**Selecting from crystals of space group R3 by band gap**

Among 9 crystals of space group R3, we look for one with a band gap of 2.6 eV, within 0.1 eV. Each candidate is calculated in turn, using PBE in CP2K. Note for reference: the atomic positions and cells were relaxed with PBEsol before these calculations were run.

As a guide, the following table lists the mean atomic mass of each candidate, which is known beforehand.

| candidate | mean atomic mass (u) |
|---|---|
| Sc2FeBiO6 | 45 |
| MgZn5Se6 | 69 |
| Li2Ta3NbAg2O12 | 53 |
| Na2TaNbO6 | 42 |
| MgZn5Te6 | 93 |
| Li2ZrWO6 | 38 |
| Co3PtSi4 | 61 |
| MgZn5S6 | 45 |
| ScAlGaInO6 | 35 |

For crystals of space group R3, previous results suggest that the band gap is mostly smaller where the mean atomic mass is higher. The choice is guided by this. The search begins with Li2ZrWO6, which gives 3.3 eV. The value exceeds the target, so we turn to a crystal with a higher mean atomic mass. For Li2Ta3NbAg2O12, at 53 u, the result is 2.1 eV. Too low. The next candidate, Sc2FeBiO6, has a lower mean atomic mass (45 u) and gives 1.1 eV. The result for Sc2FeBiO6 runs against the guide and away from the target, which shows that the mean atomic mass alone does not settle the matter. The search continues. To bring the value up, we pick Na2TaNbO6, whose mean atomic mass of 42 u is lower. This yields 2.6 eV. That matches 2.6 eV within the tolerance, so this crystal is the one sought, found after four runs.